**Target change in volume per atom of YScGaN3 (Imm2): scan over pressure**

This search looked for the pressure at which YScGaN3 (Imm2) had a change in volume per atom of -1.3 %, within 0.2 %. All runs used r2SCAN in VASP. Only the settings 2.5, 5, 7.5 and 10 GPa were accessible to the calculations.

The first run, at 5 GPa, gave -2.4 %.

The value was below the target. Since a single run gave no direction, we tried 10 GPa next, which gave -4.6 %.

A linear estimate from the last two runs put the target at about 2.5 GPa, so we ran at 2.5 GPa, the closest setting available. It gave -1.2 %.

This was within the tolerance, and the search ended there.

Each run described above appears in the table that follows, in the order in which it was carried out.

```
pressure (GPa)  change in volume (%)
5                               -2.4
10                              -4.6
2.5                             -1.2
```